Adjusting pressure to reach a set lattice parameter a for YNbO4 (Cmmm)

Objective: a lattice parameter a of 6.8832 Å ± 0.0060 Å for YNbO4 (Cmmm), reached by adjusting the pressure. Method: LAK, run in VASP 6.6.1. Runs can only be made at the following settings: 0, 3, 6 and 12 GPa.

The first run, at 0 GPa, gives 6.9488 Å. Status: the value is too high. It is known that pressure usually shortens the lattice parameters. Setting 6 GPa lies on the side this indicates, and its result is 6.8812 Å. That meets the target of 6.8832 Å within the set tolerance, so no further runs are needed.